### Finding the biaxial strain in the (001) plane that gives Ti2Ni2Si3Ge (Pm) the wanted mean nearest-neighbour distance

The goal is a mean nearest-neighbour distance of 2.4201 Å for Ti2Ni2Si3Ge (Pm), with a tolerance of 0.0010 Å, and the setting we vary is the biaxial strain in the (001) plane. Each run is a PET-OMat-S calculation in UPET. The set of possible runs is limited to 0, +1, +2 and +3 %.

We start at +3 % and get 2.4293 Å. The value so far is too high. We know that stretching a crystal usually moves its atoms apart, so the next setting should lie on the side that corrects this. That points to +2 %, which gives 2.4226 Å. That step went the right way, but not far enough, so we go further, to +1 %. It gives 2.4159 Å. The search ends without a match. Settings +1 % and +2 % are neighbours, and the target of 2.4201 Å lies between their results, but neither result is within the tolerance. The closer of the two is +2 %, at 2.4226 Å. Drawing a straight line between the two results, the target would be reached at about +1.6 %.